For HfMo (Cmmm), the thickness of a film with (010) faces is sought at which its work function comes to 4.188 eV, within 0.009 eV, by means of optB86b-vdW calculations performed with VASP 6.6.1. Before these calculations were carried out, the crystal structures had been relaxed with a different method, PBE. Calculations are available only at 7.4, 9.8, 12.3 and 14.7 Å, so the answer can be given only in terms of these settings.

Starting at 7.4 Å, the first run returns 4.435 eV.

The opening run used a setting at the limit of the range, and its value turned out to be too high. This left only one side of the range open, so the search moved on to 9.8 Å, where the value was 4.256 eV.

Continuing in the same direction, since the last step did not go far enough, the next run at 12.3 Å gives 4.184 eV.

With this value inside the tolerance, the search is complete, having taken three runs in total.